The target is a lattice parameter a of 25.422 Å for Mo4Se7S (Cm), within 0.040 Å, and the setting to find is the pressure. The runs used PBE+D3(BJ) in VASP. We can only run the calculations at 0, 1, 2, 3 and 4 GPa.

Starting at 3 GPa gives 25.215 Å. The value so far is too low. Since pressure usually shortens the lattice parameters, the next run was 2 GPa, which gave 25.410 Å. This meets the target of 25.422 Å within the tolerance, and the search stops after two runs.